### Matching a target density in MgCN2 (R-3m) by varying the biaxial strain in the (0001) plane

For MgCN2 (R-3m), a density of 2.42 g/cm³ is wanted, within 0.01 g/cm³. The biaxial strain in the (0001) plane that gives it is found from r2SCAN calculations in VASP 6.6.1. Calculations can be carried out at -1.2, 0, +1.2 and +2.4 %, and at no other settings.

The starting point is 0 %. There, 2.47 g/cm³ is found.

The present value is too high. The side to search is set by a known relation: stretching a crystal usually lowers its density. Accordingly +2.4 % is used. It yields 2.37 g/cm³.

The last two runs are joined by a straight line. It meets the target at about +1.2 %. At +1.2 %, the nearest setting, 2.42 g/cm³ is found.

This lies within the tolerance of the target. The search is finished after three runs.